Which of 12 films with (001) faces that contain silicon had a work function of 5.0 eV, within 0.1 eV? The work function was calculated for one candidate at a time with PBE in VASP.

Earlier calculations had already given the mean nearest-neighbour distance of each candidate, as listed below.

| candidate | crystal structure | film | mean nearest-neighbour distance (Å) |
|---|---|---|---|
| WSi2(001) | I4/mmm | 7.8 Å | 2.56 |
| Ta2WSi6(001) | C222 | 6.6 Å | 2.58 |
| TaSi2(001) | Fddd | 6.5 Å | 2.60 |
| CoNi4Si5(001) | – | 11 Å, Co at the surface | 2.31 |
| HfTiSi4(001) | P2/c | 6.1 Å | 2.51 |
| W3Mo2Si10(001) | Fmmm | 11.4 Å | 2.55 |
| WSiGe(001) | Cmcm | 7.0 Å | 2.54 |
| HfPtSi(001) | Pnma | 15.1 Å | 2.56 |
| CoPtSi2(001) | P2_1 | 14.4 Å | 2.36 |
| ZrVSi(001) | P4/nmm | 14.5 Å | 2.60 |
| Ta2NbSi6(001) | C222 | 19.8 Å | 2.59 |
| TiSi(001) | Pnma | 5.0 Å | 2.47 |

Earlier results for films with (001) faces that contain silicon showed that those with a larger mean nearest-neighbour distance mostly had a smaller work function, and this guided the choice. WSiGe(001) was calculated first. Its work function came to 4.4 eV. With the result too low, the next pick was TiSi(001), whose mean nearest-neighbour distance was smaller at 2.47 Å. It gave 4.3 eV. The value for TiSi(001) ended up further from the target, so the mean nearest-neighbour distance evidently did not settle everything. The search proceeded. Since the value was below the target, CoPtSi2(001) was tried next, with a smaller mean nearest-neighbour distance of 2.36 Å. The result was 5.0 eV. That was close enough to 5.0 eV, so this crystal was the one the search had been looking for. It took three runs.